Calculations with PBEsol, performed in Quantum ESPRESSO 7.5, are used to locate the pressure at which Cs2SrV4O12 (P4/mmm) has a volume per atom of 18.0 Å³, within 0.1 Å³. Calculations are available only at the following settings: 0, 1.5, 3 and 6 GPa.

Starting at 0 GPa gives a value of 18.3 Å³. It is well established that pressure lowers the volume per atom. As the current result was too high, the setting 3 GPa was the sensible next choice, and it returned 17.4 Å³. A straight line through the previous two results meets the target at approximately 1.0 GPa. Running at the nearest available setting, 1.5 GPa, gives 17.8 Å³. None of the available settings reproduces 18.0 Å³ within the tolerance. The two adjacent settings 0 GPa and 1.5 GPa give results on either side of it. The closest is 1.5 GPa, at 17.8 Å³, while a straight line drawn between the two results crosses the target at approximately 0.9 GPa.